## Which of the crystals of space group P-4m2 that contain selenium comes closest to a target volume per atom?

The task is to find, among 14 crystals of space group P-4m2 that contain selenium, one whose volume per atom is 16.5 Å³ to within 0.5 Å³. Each candidate is calculated in turn with PBE in VASP. To guide the search, we use the mean atomic mass of each candidate, which is already available:

| candidate | mean atomic mass (u) |
|---|---|
| Mg3TeSe2 | 59.74 |
| Be2Se3 | 50.99 |
| ZnCdSe4S2 | 69.72 |
| Ga2SnSe3 | 82.51 |
| Ga2SeS3 | 52.43 |
| ZnCdSe2 | 83.93 |
| Sb2Se3 | 96.09 |
| GaCuSe2 | 72.80 |
| Be2Se | 32.33 |
| Hf2SeS3 | 88.69 |
| Be3TeSe2 | 52.10 |
| Zn2SeS | 60.45 |
| ZnBe2Te2Se | 69.60 |
| Be3CdSe4 | 56.92 |

For crystals of space group P-4m2 that contain selenium, earlier results suggest that the volume per atom tends to be larger when the mean atomic mass is higher. We let this guide the search.

The first candidate is ZnBe2Te2Se, and its volume per atom comes out as 25.9 Å³. This is too high, so we turn to a crystal with a lower mean atomic mass: Be2Se, with 32.33 u. It gives 15.0 Å³. Too low. We therefore choose Be2Se3, whose mean atomic mass is higher (50.99 u), and find 20.5 Å³. The last step is to compare the remaining candidates with the range the search now calls for. By the search rule and the results so far, a mean atomic mass between 32.33 u and 50.99 u is needed to reach 16.5 Å³. None of the untried candidates has one. With three runs made in total, the search ends, and the closest result belongs to Be2Se, with 15.0 Å³.